For Sr2ZrHfO6 (I4/m), the biaxial strain in the (110) plane is sought that gives a strain normal to the plane of -1.4 %, with a tolerance of 0.2 %. All runs use PBEsol in Quantum ESPRESSO. The protocol allows calculations at -3, -1.5, +1.5 and +3 % and at no intermediate or further settings.

First setting: +1.5 %. Result: -0.8 %. At this stage the result is too high, and a crystal that is stretched in a plane usually gets thinner across it. Setting +3 % is therefore run next. It gives -1.5 %. The result agrees with the target of -1.4 % to within the tolerance, so the search is complete after two runs. Interpolated between neighbouring runs, exactly -1.4 % falls at about +2.79 %.